Out of 12 crystals of space group R3 that contain oxygen, I want one whose band gap comes to 2.108 eV within 0.200 eV. The calculations use r2SCAN+rVV10 in VASP, and I do them for one candidate at a time. From earlier calculations I already have the volume per atom of every candidate. They are listed here.

```
candidate,volume per atom (Å³)
GeSn3O6,16.0
SnPb3O6,16.6
Mg2SiGeO6,9.2
Ca2TiSnO6,12.7
Mg2ZrSiO6,9.8
Na2TaNbO6,11.9
PdIClO8,14.1
MnBiO3,12.1
Ga3In3WO12,11.2
Mg2SiSnO6,9.8
Ge3SnO6,14.2
NiIClO8,13.5
```

Earlier results for crystals of space group R3 that contain oxygen show that those with a larger volume per atom mostly have a smaller band gap. This relation guides the choice among the candidates. The first calculation, for Na2TaNbO6, gives a band gap of 3.245 eV. Since the result is above the target, I picked a crystal with a larger volume per atom: NiIClO8, at 13.5 Å³. It gives 2.122 eV. The result meets the target value 2.108 eV, so this is the crystal I was looking for.